At which share of Mg replaced by Al does the volume per atom of Mg (hcp) come to 22.87 Å³, within 0.30 Å³? Calculations with PBE in GPAW answer this. The data set covers 0, 37.5, 62.5, 87.5 and 100 % and no intermediate settings.

At 100 %, the starting run gives 16.67 Å³. With the first run at an extreme setting and a result below the target, there is no room to go further out. The search continues with 62.5 % and obtains 18.56 Å³.

Moving the same way, only further, the next run is at 37.5 % and gives 20.08 Å³. Still short of the target, though in the right direction. Going on to 0 % gives 22.82 Å³. With the target of 22.87 Å³ met within the tolerance, the search ends.